Which share of Se replaced by S gives Ga2TeSe2 (I4_1md) a longitudinal speed of sound of 3.79 km/s, within 0.03 km/s? Calculations with r2SCAN in VASP 6.6.1 will tell us. The runs available to us cover 0, 25, 50, 75 and 100 %, and nothing in between.

Our first run is at 0 %, and it returns 3.22 km/s.

Because the first run used an extreme setting and undershot, every remaining candidate lies on the same side. Next up is 25 %, and it comes out at 3.37 km/s.

A straight line through the last two runs hits the target at about 95 %. The nearest available setting is 100 %, and there we get 3.78 km/s.

Here the result is inside the tolerance, and the search is done after three runs.